**Isotopically pure lattice thermal conductivity at 300 K of crystals of space group Imm2 that contain arsenic: search for a target value**

The isotopically pure lattice thermal conductivity at 300 K was to come to 9 W/(m K), within 1 W/(m K), for one of 10 crystals of space group Imm2 that contain arsenic. The candidates were calculated singly with PBEsol in the unnamed plane-wave code.

Values of the Debye temperature from earlier calculations are given below for all candidates.

```
candidate	elastic Debye temperature (K)
AlGa2AsP2	413
In5Sb3As2	209
In5Sb2As3	218
Ga5SbAs4	313
Ga2In3As5	268
GaIn4As2P3	285
AlGaInAs3	305
In5As4P	247
In5AsP4	281
Al5Sb3As2	314
```

Previous results for crystals of space group Imm2 that contain arsenic indicated that the isotopically pure lattice thermal conductivity at 300 K mostly rose with the Debye temperature, those with a higher Debye temperature having a higher isotopically pure lattice thermal conductivity at 300 K. The search followed this.

Al5Sb3As2 came first and gave an isotopically pure lattice thermal conductivity at 300 K of 28 W/(m K). Being too high, the result pointed to a lower Debye temperature. In5Sb3As2 (209 K) was calculated next and gave 9 W/(m K). Its result matched 9 W/(m K) within the tolerance, which made it the crystal looked for.